The runs below search for the pressure that gives In3Ni2Au (Cccm) a mean nearest-neighbour distance of 2.65 Å, allowing 0.01 Å either way. They were done with SevenNet-l3i5 in SevenNet 0.13.0. Within this data set, results can only be looked up at 0, 2.5, 5 and 7.5 GPa.

Starting at 0 GPa, the calculation gives 2.69 Å.

At this point the value is too high. The search continues on the side given by the fact that pressure usually brings the atoms closer together, which leads to 5 GPa and a result of 2.65 Å. This is within the tolerance, and the search ends after two runs.